For ZrO2 (P4_2/nmc), I want to know at which biaxial strain in the (001) plane the minimum direct gap equals 3.863 eV to within 0.040 eV. I run Quantum ESPRESSO 7.5 with PBEsol at a series of settings to find out. I have set up calculations at 0, +1.2, +2.4 and +3.6 % only. Settings between these values are not possible.

At 0 % I get 4.128 eV. Since the first value, taken at one end of the available settings, was too high, the remaining candidates all lie on a single side. Next comes +2.4 %, and it gives 3.609 eV. From a straight line through the two most recent points, the target should be near +1.2 %. Running at +1.2 %, the closest available setting, gives 3.868 eV. This is within the tolerance, so I stopped the search after three runs.